This memo tracks a search through 13 nitrogen-doped crystals for a change in volume per atom of 0.4 %, within 0.1 %. Each candidate is run separately with GFN1-xTB in tblite 0.8.0. We already have the distance to the site's neighbours of every candidate from earlier calculations. The table sums it up.

\begin{tabular}{lrrr}
\hline
candidate & crystal structure & defect & mean distance to neighbours (Å) \\
\hline
SiC & wurtzite & N-doped, +1.5\% biaxial strain in the (0001) plane, cell of 36 atoms & 1.94 \\
C & diamond & N-doped, cell of 54 atoms & 1.57 \\
Si4SnC5 & P3m1 & N-doped, cell of 30 atoms & 1.95 \\
Si5SnC6 & R3 & N-doped, cell of 48 atoms & 1.94 \\
Si7SnC8 & Cm & N-doped, cell of 32 atoms & 1.96 \\
Si4GeC5 & Cm & N-doped, cell of 30 atoms & 1.93 \\
InAs & wurtzite & N-doped, cell of 36 atoms & 2.28 \\
Ti8C5 & R-3m & N-doped, cell of 52 atoms & 2.12 \\
AlGa2As2P & Pm & N-doped, cell of 24 atoms & 2.16 \\
TiRu3O8 & Cmmm & N-doped, cell of 24 atoms & 1.87 \\
Si7Ge & R-3m & N-doped, +0.8\% biaxial strain in the (0001) plane, cell of 32 atoms & 2.31 \\
TiC & rock salt & N-doped, cell of 32 atoms & 2.14 \\
Ti2O & CdI2 type & N-doped, cell of 27 atoms & 2.13 \\
\hline
\end{tabular}

For nitrogen-doped crystals, earlier results point to a trend: as the distance to the site's neighbours goes up, the change in volume per atom mostly goes down. So a larger distance to the site's neighbours suggests a smaller change in volume per atom, and we pick accordingly. For the first candidate, N-doped SiC, the change in volume per atom is 0.2 %. Too low. Next is N-doped Si4GeC5, whose distance to the site's neighbours is smaller at 1.93 Å, and it gives −0.6 %. That went the wrong way. N-doped Si4GeC5 does not follow the rule of thumb, which tells us distance to the site's neighbours is not all that counts. On with the search. Since the value is too low, we try N-doped TiRu3O8, which has a smaller distance to the site's neighbours of 1.87 Å. Result: 0.4 %. This is the crystal we were looking for, so the search stops after three runs.